Matching a target density within crystals of space group Cmcm

The target is a density of 9.99 g/cm³, within 0.20 g/cm³, among 12 crystals of space group Cmcm. We evaluate the candidates singly with r2SCAN in VASP 6.6.1.

For every candidate, we know the mean atomic mass in advance, as the table shows.

| candidate | mean atomic mass (u) |
|---|---|
| GaRe3 | 157.09 |
| CaSn | 79.39 |
| NaCuO2 | 29.63 |
| YbSi | 100.57 |
| LaCoPb2 | 153.06 |
| YAl2Ni | 50.39 |
| NaMgPO3 | 21.04 |
| BaSO4 | 38.90 |
| NiC | 35.35 |
| TiGe2 | 64.38 |
| CsAu2Cl3 | 105.53 |
| CoHO2 | 22.98 |

The choice follows a trend in earlier results for crystals of space group Cmcm: a higher mean atomic mass usually comes with a higher density.

For TiGe2, the first candidate, we obtain a density of 6.65 g/cm³. Too low. The next candidate, YbSi, has a higher mean atomic mass (100.57 u) and yields 7.29 g/cm³. Since the value lies below the target, we choose a higher mean atomic mass and calculate LaCoPb2 (153.06 u), which gives 10.05 g/cm³. That matches the target of 9.99 g/cm³, and the search stops after three runs.